The target is a mean nearest-neighbour distance of 2.855 Å (within 0.002 Å) for HgSnTeSe (Pmm2). Calculations with r2SCAN in GPAW locate the required strain along [010] under uniaxial stress. We considered exclusively the values 0, +1.5, +3 and +4.5 %.

A first calculation at +3 % returns 2.865 Å. The value so far is too high. Since stretching a crystal usually moves its atoms apart, the next run uses +1.5 % and gives 2.854 Å. This lies within the tolerance of the target, so the search ends after two runs.